To find the pressure that gives SiGe3O8 (Immm) a lattice parameter a of 5.657 Å (within 0.001 Å), I ran VASP with PBEsol at several settings. The calculations can only be done at 0, 1.5, 3, 4.5 and 6 GPa, so those are the values to pick from.

At 3 GPa, the result was 5.663 Å.

The value is too high. From physics, pressure usually shortens the lattice parameters. So the next run uses 4.5 GPa. The result is 5.657 Å.

This lies within the tolerance of the target. The search took two runs.